**Finding a target mean nearest-neighbour distance within crystals that contain lanthanum**

Using PBE in the unnamed code, we calculate the mean nearest-neighbour distance of 13 crystals that contain lanthanum one by one until a value of 2.14 Å, within 0.05 Å, is found. Each candidate's mean atomic mass is available beforehand and is shown below.

| candidate | structure | mean atomic mass (u) |
|---|---|---|
| LaZn | CsCl type | 102 |
| NaLaSO | P4/nmm | 52 |
| La3Mg3GaTl2 | P-6 | 108 |
| La4CoPdO8 | C2/m | 61 |
| La2TiCoO6 | Fm-3m | 48 |
| LaY | R3m | 114 |
| LaNiC2 | Amm2 | 55 |
| La2TiNiS6 | Fm-3m | 58 |
| LaSc2GaO6 | R3 | 39 |
| LiLa2MgAg4 | P4/mmm | 93 |
| LaTaO4 | C2/c | 64 |
| La4Te3N2 | Pnnm | 107 |
| NaCa2LaTi4O12 | P-42m | 31 |

Among crystals that contain lanthanum, a higher mean atomic mass has mostly gone together with a larger mean nearest-neighbour distance in earlier results, and the choice of candidates is guided by this.

1. The search begins with La3Mg3GaTl2. Its mean nearest-neighbour distance is 3.08 Å.
2. This is too high, so a crystal with a lower mean atomic mass comes next: La4CoPdO8, whose mean atomic mass is 61 u. It gives 2.15 Å.

No further crystals need to be examined, since this one meets the target within the tolerance.